Aim: among 8 films with (001) faces, find one with an electron affinity of 3.6 eV, within 0.1 eV. Candidates are calculated one by one with revPBE in Quantum ESPRESSO 7.5. Structures come from an earlier relaxation with PBEsol. Earlier calculations give the band gap of each candidate:

| candidate | crystal structure | film | band gap (eV) |
|---|---|---|---|
| HfTiO4(001) | P-42_1m | 18.5 Å | 2.497 |
| PbSe(001) | – | 9 Å, Pb at the surface | 0.878 |
| CdSb(001) | Pbca | 8.5 Å | 0.711 |
| Ba2PbSe3(001) | – | 9 Å, Ba at the surface | 1.358 |
| SiO2(001) | rutile | 6.7 Å | 2.456 |
| Mg2PbSe3(001) | – | 9 Å, Mg at the surface | 0.383 |
| LaTaO4(001) | C2/m | 14.2 Å | 3.599 |
| Sr2PbSe3(001) | – | 9 Å, Sr at the surface | 1.336 |

Since a larger band gap has mostly meant a smaller electron affinity for films with (001) faces in earlier results, the next candidate is picked by its band gap.

First up is Mg2PbSe3(001), at 4.6 eV. This is too high. The next candidate should have a larger band gap. Ba2PbSe3(001), at 1.358 eV, gives 2.2 eV. A straight line through the two latest results reaches the target at a band gap of about 0.789 eV. Next is CdSb(001), the closest left at 0.711 eV, giving 3.6 eV. The result meets the target of 3.6 eV, which ends the search with this crystal.